Search among point defects in crystals that contain selenium for a target change in volume per atom

A crystal with a change in volume per atom of -0.90 %, within 0.10 %, is sought among 10 point defects in crystals that contain selenium. One candidate at a time is calculated with rVV10 in the unnamed code. The distance to the site's neighbours of each candidate is known from earlier calculations. The values are listed below.

```
candidate   crystal structure                      defect  mean distance to neighbours (Å)
Ge7SnSe8                   Cm  Cl-doped, cell of 32 atoms                           2.8960
Pt5Te2Se8               P-3m1   P-doped, cell of 45 atoms                           2.4578
ZrMoSe4                 P-6m2  Sb-doped, cell of 24 atoms                           3.0916
Ge4TeSe2S                  Pm  Al-doped, cell of 32 atoms                           2.3037
TaSe2                     R3m  Bi-doped, cell of 24 atoms                           3.0148
TaMnTe2Se2              P-6m2  Mg-doped, cell of 24 atoms                           2.8607
Sn2TeSeS2                  Cm   P-doped, cell of 24 atoms                           2.6457
W4Te3Se5                   Pm  Ta-doped, cell of 24 atoms                           2.6680
V2Mo2Te7Se               P3m1                      25% Fe                           2.6321
Pt5Se8S2                   Cm  Bi-doped, cell of 30 atoms                           2.8511
```

The choice of candidates is guided by earlier results for point defects in crystals that contain selenium. In these, the change in volume per atom is mostly larger when the distance to the site's neighbours is larger.

1. The first calculation, for Ta-doped W4Te3Se5, gives 0.56 %.
2. The value lies above the target. The next choice is P-doped Pt5Te2Se8, with a smaller distance to the site's neighbours of 2.4578 Å. It gives -0.60 %.
3. This result is too high, so the next candidate should have a smaller distance to the site's neighbours. It is Al-doped Ge4TeSe2S, with a distance to the site's neighbours of 2.3037 Å, and gives -0.89 %.

The result agrees with the target of -0.90 % within the tolerance. This crystal is the one looked for.